A search of crystals that contain phosphorus by effective electron mass

Which of 8 crystals that contain phosphorus has an effective electron mass of 0.6 mₑ, within 0.1 mₑ? To find out, I calculated the effective electron mass for one candidate at a time. I used optB88-vdW in VASP. A relaxation with r2SCAN was done first. The calculations here use the resulting structures. For each candidate, the minimum direct gap is already known from earlier work. The table shows these values.

| candidate | structure | minimum direct gap (eV) |
|---|---|---|
| Li2CuPS4 | I-4 | 2.144 |
| AlPO4 | I-4 | 5.734 |
| Al7GaP8 | Pm | 1.911 |
| Na2CuPS4 | I-4 | 2.258 |
| Ga2InP3 | P3m1 | 0.843 |
| CuAg2PS4 | I-4 | 1.209 |
| Al2PN | Cm | 0.800 |
| Al2Ga2As3P | P-4m2 | 1.183 |

The choice of candidate follows earlier results. For crystals that contain phosphorus, the minimum direct gap and the effective electron mass mostly rise together.

The search begins with Al7GaP8. Its effective electron mass is 0.3 mₑ. Since the value is too low, the search moves to a larger minimum direct gap. The next candidate is Na2CuPS4, with 2.258 eV. It gives 0.3 mₑ. The value lies below the target. A crystal with a larger minimum direct gap is therefore next. This is AlPO4, at 5.734 eV. The result is 0.6 mₑ. The result lies within the tolerance. This crystal is the answer, found after three runs.